We run VASP 6.6.1 with PBEsol at several values of the share of Mo replaced by W until the density of states near the Fermi level of Mo (bcc) lies within 0.002 states/eV per atom of 0.533 states/eV per atom. We restrict the calculations to the settings 0, 25, 50, 75 and 100 %, since the setup admits no others.

The first run, at 50 %, gives 0.539 states/eV per atom. We are above the target and do not yet know the direction, so we probe 25 %. The result is 0.601 states/eV per atom.

The last step goes the wrong way, so we move to 75 %, on the other side. It gives 0.529 states/eV per atom. No setting meets the tolerance. The results for 50 % and 75 %, which are neighbours, bracket the target of 0.533 states/eV per atom. We report 75 %, with 0.529 states/eV per atom, as the closest, and linear interpolation places the target near 65 %.

All runs from this protocol appear below, in the order we carry them out.

| share replaced (%) | DOS within 0.4 eV of the Fermi level (states/eV per atom) |
|---|---|
| 50 | 0.539 |
| 25 | 0.601 |
| 75 | 0.529 |